**Looking through crystals that contain tin for a given minimum direct gap**

This entry records a search among 12 crystals that contain tin for a minimum direct gap of 3.2 eV, within 0.1 eV. I run PBEsol0 in VASP 6.6.1 for one candidate at a time. Before these calculations I relaxed the structures with r2SCAN. The mean atomic mass is already known for every candidate and is listed below.

| candidate | mean atomic mass (u) |
|---|---|
| Tl2SnCl6 (Fm-3m) | 82 |
| TiSn3S8 (R-3m) | 55 |
| Si3SnO8 (Cmmm) | 28 |
| CdCu2SnSe4 (I-42m) | 84 |
| BaSn2PbO6 (Amm2) | 68 |
| SnSiO4 (P312) | 35 |
| SnPb2Te2Se (Imm2) | 145 |
| Sc2Cd3SnO8 (Cm) | 48 |
| SiGeSn2Se4S4 (C2) | 65 |
| TiGeSn2Se4S4 (C2) | 67 |
| ZrGeSn2Se4S4 (C2) | 70 |
| Na4SnO3 (Cc) | 32 |

For crystals that contain tin, earlier results suggest that the minimum direct gap is mostly smaller when the mean atomic mass is higher. I pick the next candidate with this in mind.

1. I start with SnPb2Te2Se, which gives 1.1 eV.
2. The value falls short, so the next candidate is CdCu2SnSe4, with the lower mean atomic mass of 84 u. I get 1.1 eV.
3. That is too low, so I take a crystal with a lower mean atomic mass: SnSiO4, with 35 u. It gives 4.5 eV.
4. Going by a straight line through the last two results, the target lies near a mean atomic mass of 54 u. The closest remaining candidate is TiSn3S8, at 55 u, which gives 2.1 eV.
5. The last two results define a straight line that reaches the target at a mean atomic mass of about 46 u. Of the candidates not yet calculated, Sc2Cd3SnO8 (48 u) is closest, and its result is 3.2 eV.

This is the crystal I was looking for.